**Finding the biaxial strain in the (100) plane that gives Si3Ge3N8 (Pm) a target minimum direct gap**

The task is to find the biaxial strain in the (100) plane that gives Si3Ge3N8 (Pm) a minimum direct gap of 3.48 eV, to within 0.01 eV. The runs use BLYP in SIESTA. The structures used here had first been relaxed with PBEsol. Calculations are available only at the following settings: -0.75, 0, +0.75 and +1.5 %.

We start at 0 % and obtain 3.51 eV. The value is above the target, but the direction is not yet known, so we try +0.75 %. This gives 3.44 eV. The search ends without a match. Settings 0 % and +0.75 % are neighbours, and their results enclose the target of 3.48 eV, yet both miss the tolerance. Closest is 0 % at 3.51 eV. Linear interpolation places the target near +0.32 %.